The question here is what share of Sn replaced by Bi brings the volume per atom of NaSn3 (Cu3Au type) to 28.804 Å³, within 0.200 Å³. Runs with WC in SIESTA are used to find it. Within this data set, results can only be looked up at 0, 16.7, 66.7, 83.3 and 100 %.

The first run, at 0 %, gives 26.204 Å³. The search started at one end of the available settings. That first value is too low, so the remaining candidates all lie on one side, and 66.7 % comes next. Its result is 28.928 Å³. The result is within the tolerance, so the search stops here. For exactly 28.804 Å³, interpolation between the runs gives a setting of about 63.7 %.